A crystal with a band gap of 1.7 eV, within 0.1 eV, is sought among 8 crystals of space group Cc. One candidate at a time is calculated with PBE+D3(BJ) in GPAW. Before these calculations, the structures were relaxed with PBE. The mean atomic mass of each candidate is already known and is listed below.

```
candidate  mean atomic mass (u)
Cd3Se2S                      88
Al2GaP3                      36
SiGeN2O                      29
Li2GeS3                      30
SnSiO4                       35
GaSbTe3                     115
BiSbTe3                     143
Cu2SnO3                      49
```

For crystals of space group Cc, earlier results link the mean atomic mass to the band gap. Those with a higher mean atomic mass mostly have a smaller band gap. The search makes use of this trend.

Candidate 1 is Cu2SnO3. Its band gap is 0.2 eV.

Too low a result calls for a lower mean atomic mass. The candidate SiGeN2O, at 29 u, gives 3.6 eV.

Drawing a straight line through the last two results gives a mean atomic mass near 40 u. Al2GaP3, with a mean atomic mass of 36 u, is the nearest candidate left and yields 1.7 eV.

This crystal is the one that was sought. Its value matches the target of 1.7 eV within the tolerance.